**Biaxial strain in the (100) plane as a means to set the strain normal to the plane of ZrO2 (P4_2/mnm)**

The aim here is to find the biaxial strain in the (100) plane that gives ZrO2 (P4_2/mnm) a strain normal to the plane of 1.48 %, within 0.30 %. All runs use PBE, in CP2K 2026.2. Runs are available only at -2.4, -1.2, +1.2 and +2.4 %.

The first setting is −2.4 %. It gives 3.05 %. So far the value is too high. It is known that a crystal that is stretched in a plane usually gets thinner across it. The search therefore moves to −1.2 %, which gives 1.54 %. With 1.54 % at −1.2 %, the target of 1.48 % is reached.